## Search over biaxial strain in its plane for a set film height in Ge2P2Te (single layer)

Target: a film height of 7.900 Å for Ge2P2Te (single layer), within 0.010 Å. The setting varied is biaxial strain in its plane, and each run uses MACE-MPA-0 in MACE 0.3.16. The choice of setting is confined to -2.4, -1.2, 0, +1.2 and +2.4 %.

Starting at 0 % gives 7.877 Å. This is too low, and one run does not show which way to move, so a second run is made at +2.4 %. It gives 7.765 Å.

The last step increased the distance from the target. A run at -1.2 %, on the other side, gives 7.929 Å. Between -1.2 % and 0 % the result crosses 7.900 Å, but no available setting gets close enough. The nearer of the two is 0 % (7.877 Å). A straight-line estimate places the target at about -0.5 %.

The table below gives every run, in chronological order.

| strain (%) | height (Å) |
|---|---|
| 0 | 7.877 |
| 2.4 | 7.765 |
| -1.2 | 7.929 |